The effective electron mass of crystals that contain aluminium and a search for a set value

The task is to find which of 15 crystals that contain aluminium has an effective electron mass of 0.58 mₑ, to within 0.02 mₑ. We work through the candidates one by one. The calculations use PBE in VASP 6.6.1.

For each candidate, the band gap is already known from earlier calculations. The table shows these values.

| candidate | band gap (eV) |
|---|---|
| Ga3AlAs4 (Pm) | 0.4 |
| LuSc2Al3O9 (Cmmm) | 1.6 |
| YScAl2In2N6 (C2) | 1.5 |
| LaAlO3 (cubic perovskite) | 3.5 |
| LuAlGaN3 (Imm2) | 1.7 |
| LuAl6GaO12 (R3) | 4.6 |
| Al3Ga2Sb3As2 (Cm) | 0.3 |
| Al5InAsP5 (R3) | 1.9 |
| AlCuNCl (P3m1) | 2.0 |
| YSc2Al2N5 (Immm) | 0.6 |
| Al3GaSbAs3 (R3m) | 0.6 |
| YScAl8In2N12 (Cm) | 2.5 |
| AlGa5As2P4 (P3m1) | 0.5 |
| Al8GaInSb10 (Cm) | 0.7 |
| Al8As7P (Pm) | 1.4 |

Earlier results for crystals that contain aluminium show a trend. Those with a larger band gap mostly have a larger effective electron mass. I used this to choose the next candidate. The search begins with YSc2Al2N5. Its effective electron mass is 0.34 mₑ. Since the result is too low, we look for a larger band gap. AlCuNCl has 2.0 eV. Its result is 0.39 mₑ. The value is too low, so the next crystal needs a larger band gap. We try LaAlO3 (3.5 eV) and get 0.58 mₑ. That matches the target of 0.58 mₑ within the tolerance. The search ends with this crystal.